Using PBE in VASP, we calculate the density of 12 crystals of space group I-4m2 one by one until one reaches 6.775 g/cm³, within 0.100 g/cm³.

Before the search begins, the mean atomic mass is already available for every candidate, as shown below.

| candidate | mean atomic mass (u) |
|---|---|
| BaFeCoAs2 | 80.39 |
| TiAlN | 29.62 |
| ZnHg4S5 | 102.80 |
| Sn4TeSeS2 | 93.19 |
| Ga3As2N | 62.17 |
| Be2HgTe2Se | 92.13 |
| Si5Ge | 35.51 |
| Sc2InBN4 | 33.95 |
| ZrHfSi2O8 | 37.82 |
| LaSc2AlN4 | 38.98 |
| K2TiPbO4 | 49.66 |
| YTi2TaO8 | 41.13 |

To choose among the candidates, we use what earlier results for crystals of space group I-4m2 show: a higher mean atomic mass mostly comes with a higher density.

The search starts with K2TiPbO4, which gives 5.158 g/cm³. Because this is too low, we try Sn4TeSeS2, which has a higher mean atomic mass (93.19 u), and obtain 5.554 g/cm³. Since the result lies below the target, we turn to a crystal with a higher mean atomic mass. This is ZnHg4S5, at 102.80 u, and it gives 6.692 g/cm³. The search ends with this crystal, after three runs.